This search covers 11 sheets that contain tellurium. The target is an electron affinity of 4.572 eV, with a tolerance of 0.040 eV, and I calculate the candidates singly with LDA in VASP. All structures were relaxed beforehand with PBE+D3(BJ), and I kept them fixed for the calculations reported here. Here are the known values of the band gap for the candidates, taken from earlier calculations.

```
candidate                     form  band gap (eV)
Bi3SbTe6              single layer           0.83
As2Te3                    4 layers           0.42
Bi2Te2S               single layer           0.88
ScSbTe3                   2 layers           0.29
GaTe                  single layer           1.43
HfTeS                 single layer           0.00
GaSbTeSe2                 2 layers           0.00
Bi2TeSe2   turned 180°, Se over Se           0.81
Sb2Te3                single layer           0.72
Hf3TeS5               single layer           0.69
CuTe2Cl                   2 layers           0.61
```

For sheets that contain tellurium, the electron affinity is mostly smaller where the band gap is larger, according to earlier results. This guided my choice.

1. The first candidate is Sb2Te3, with an electron affinity of 4.317 eV.
2. Since the result is too low, I moved to As2Te3, whose band gap is smaller at 0.42 eV. The result is 4.546 eV.

This crystal meets the target of 4.572 eV, and I stopped the search here.